At which strain along [11-20] under uniaxial stress does the band gap of AlP (wurtzite) reach 2.41 eV, within 0.03 eV? We answer this with G0W0@PBE calculations in VASP. Before these calculations, we relax all crystal structures with PBEsol. Our setup supports runs at 0, +1, +2 and +3 % only.

At 0 %, the first calculation yields 2.75 eV. The first run uses a setting at the end of the available range and gives a value that is too high. Only settings on one side remain, so the next run uses +2 %, which gives 2.46 eV. Since the last step did not go far enough, the next run lies beyond it, at +3 %, and gives 2.32 eV. Both neighbouring settings, +2 % and +3 %, miss the tolerance, although their results lie on either side of the target of 2.41 eV. Of the two, +2 % is closer, with 2.46 eV. A linear estimate puts the target at about +2.4 %.